# The biaxial strain in the (001) plane at which Ge2Sb2Te5 (Cm) reaches the wanted volume per atom

The volume per atom of Ge2Sb2Te5 (Cm) should come to 31.44 Å³, within 0.08 Å³. I searched for the biaxial strain in the (001) plane that does this, using SevenNet-l3i5 in SevenNet 0.13.0. We can only run it at -2, -1, 0, +1 and +2 %.

The starting point was +2 %, which gave 33.13 Å³. The value is too high. From physics, stretching a crystal usually gives it more volume. So the next run uses 0 %. The result is 32.24 Å³. A linear estimate from the last two runs puts the target near −1.8 %. I used −2 %, the closest setting available. The result was 31.49 Å³. This lies within the tolerance of the target. The search took three runs.